Calculations with PBEsol in CP2K 2026.2 were performed for one candidate at a time, to identify which of 12 crystals that contain zirconium has an effective electron mass of 0.595 mₑ within 0.040 mₑ. Structural relaxation was carried out beforehand with PBE. Values of the minimum direct gap from earlier calculations are collected below for all candidates.

| candidate | minimum direct gap (eV) |
|---|---|
| MgZrO3 (I4/mcm) | 1.9 |
| ZrSiO4 (C2) | 4.7 |
| ZrTiO4 (C2/m) | 2.8 |
| ZrSi2GeO8 (I-4) | 2.1 |
| SrCaZr2O6 (P4/mmm) | 3.6 |
| Zr3HfO8 (Pmm2) | 4.2 |
| PbZrO3 (I4/mcm) | 2.2 |
| ZrHfS4 (Pc) | 1.0 |
| ZrHf3O8 (Amm2) | 4.4 |
| Ba3ZrSnPbO9 (Amm2) | 1.0 |
| SrZr2PbO6 (Cm) | 3.7 |
| SrZrAl2O6 (R32) | 3.5 |

Earlier results for crystals that contain zirconium show that those with a larger minimum direct gap mostly have a larger effective electron mass. This trend guided the choice of candidates.

For SrZr2PbO6, the first candidate, the calculated effective electron mass is 0.647 mₑ. Too high. Moving to a smaller minimum direct gap, the next candidate is SrZrAl2O6 (3.5 eV), which yields 1.495 mₑ. Against the rule of thumb, SrZrAl2O6 lies further from the target. Other factors than the minimum direct gap evidently matter. The search continues. To lower the result, a candidate with a smaller minimum direct gap was selected: ZrHfS4, with 1.0 eV. It gives 0.613 mₑ. For ZrHfS4, the calculated value of 0.613 mₑ meets the target, and the search ends after three runs.